The task is to find the biaxial strain in the (001) plane at which ZrHf4C2N3 (Imm2) has a strain normal to the plane of −0.6 %, to within 0.1 %, using calculations with MACE-MPA-0 in MACE 0.3.16. For this task, the runs have been set up at -1, -0.5, +0.5 and +1 % and at no other settings.

A first run at −1 % gives a value of 0.6 %.

Our current result is too high, and we know that a crystal that is stretched in a plane usually gets thinner across it. This tells us which side of the range to search, and the next run, with +0.5 %, gives −0.3 %.

Fitting a straight line through the last two runs, we expect the target at about +1.00 %, so the next run is at +1 %, the nearest possible setting. It gives −0.6 %.

This result is within the tolerance, which completes the search.